Aim of this experiment: find the pressure that brings the mean nearest-neighbour distance of AlNi2W (Heusler) to 2.497 Å (tolerance 0.003 Å). Method: PET-OMAD-S, as implemented in UPET. For this question, only the settings 0, 4, 8, 12 and 16 GPa are open to us in the runs.

We start at 0 GPa and obtain 2.533 Å. Known from physics: pressure usually brings the atoms closer together. With the current value too high, the search moves to 8 GPa and obtains 2.504 Å. Right direction, not far enough. A run at 12 GPa gives 2.491 Å. The search ends without a match. The settings 8 GPa and 12 GPa are neighbours, and the target of 2.497 Å lies between their results, but neither result is within the tolerance. The closer of the two is 12 GPa, with 2.491 Å. A straight line between the two results reaches the target at about 10.2 GPa.